Strain along [010] under uniaxial stress needed for AlGaInP3 (Cm) to reach a target minimum direct gap

The task was to find the strain along [010] under uniaxial stress at which the minimum direct gap of AlGaInP3 (Cm) reached 1.48 eV, within 0.01 eV. This was determined with PBE calculations in GPAW 26.7.0. The available runs covered -4.5, -3, -1.5 and 0 %, and nothing in between or beyond.

The starting point was 0 %. The result was 1.50 eV.

Since the first run was already at the limit of the range and gave too high a value, the remaining settings all lay in one direction. -1.5 % was selected next. Result: 1.47 eV.

This was within the tolerance, and the search ended after two runs.